## Adjusting strain along [0001] under uniaxial stress to obtain a given uniaxial stress for SiO2 (P6_222)

At which strain along [0001] under uniaxial stress does the uniaxial stress of SiO2 (P6_222) come to -1.7 GPa, within 0.2 GPa? I settle this with r2SCAN calculations in GPAW 26.7.0. The protocol allows runs at -1.6, -0.8, +0.8 and +1.6 % and at no other settings.

Run 1 is at -0.8 %. It gives -0.8 GPa.

So far the value is too high. It is known that more stretching needs more tensile stress. I therefore choose -1.6 % as the next setting and obtain -1.6 GPa.

This is close enough to -1.7 GPa, so no further run is needed.